## Target lattice parameter a for SrSnPb2 (P4/mmm): search over pressure

The pressure is sought at which SrSnPb2 (P4/mmm) has a lattice parameter a of 4.9505 Å, to within 0.0030 Å. The lattice parameter a is calculated with PBE+D3(BJ) using CP2K. Runs can be performed at 0, 0.5, 1 and 1.5 GPa, and at no other setting.

The first run, at 1.5 GPa, gives 4.8969 Å. It is known that pressure usually shortens the lattice parameters. As the value was too low, the search moved to 1 GPa, and the result was 4.9132 Å. From a straight line through the two latest runs, the target lies at about −0.14 GPa. The nearest setting available is 0 GPa. It gives 4.9486 Å. The deviation from the target is within the tolerance. The search therefore ends.